# Debye temperature among crystals of three elements

Task: pick out, from 14 crystals of three elements, one with a Debye temperature of 258.3 K (within 20.0 K). The Debye temperature comes from SevenNet-0 runs in SevenNet, one crystal per run. From earlier calculations we have the mean nearest-neighbour distance of all candidates. The table lists them.

| candidate | mean nearest-neighbour distance (Å) |
|---|---|
| NaCrTe2 (R-3m) | 2.8999 |
| NiSb2O6 (P-31m) | 2.0346 |
| AlCuTe2 (Pmn2_1) | 2.5828 |
| Mn5Ni4Pt (P4/mmm) | 2.5411 |
| TaCd2N3 (C2/m) | 2.1847 |
| MnCoSn2 (Imm2) | 2.6235 |
| GaB3As4 (Pmm2) | 2.1387 |
| TaNbMo4 (F-43m) | 2.7907 |
| SiGeO4 (I-4) | 1.6548 |
| Al3InO6 (C2/m) | 1.8449 |
| CdSnO3 (R-3) | 2.1164 |
| ReMoO6 (P4mm) | 1.8220 |
| Mg4TeSe3 (P3m1) | 2.6228 |
| ZrSi5C6 (P3m1) | 1.9068 |

For crystals of three elements, earlier results link mean nearest-neighbour distance and Debye temperature. Where the mean nearest-neighbour distance is larger, the Debye temperature is mostly lower. That steers the search.

The first candidate is GaB3As4. Its Debye temperature comes out at 381.5 K.

The result is above the target. We move to Mn5Ni4Pt, with a larger mean nearest-neighbour distance of 2.5411 Å. Its result is 253.5 K.

This crystal meets the target of 258.3 K. The search is complete.